### Tuning the density of Sc5C3N (P6_3mc) by pressure

The density of Sc5C3N (P6_3mc) is to reach 3.47 g/cm³, within 0.01 g/cm³, by choice of the pressure. Runs use MACE-MPA-0 in MACE 0.3.16. The available settings are limited to 0, 1.5, 3 and 6 GPa.

Starting at 0 GPa gives 3.35 g/cm³.

So far the result is too low, and because pressure raises the density, the search moves to 3 GPa: 3.43 g/cm³.

The last step went the right way but not far enough. At 6 GPa the result is 3.50 g/cm³.

No setting meets the tolerance. The target of 3.47 g/cm³ lies between the results for the neighbouring settings 3 GPa and 6 GPa, but neither is close enough. The closer is 6 GPa, with 3.50 g/cm³. A straight line between the two reaches the target at about 4.7 GPa.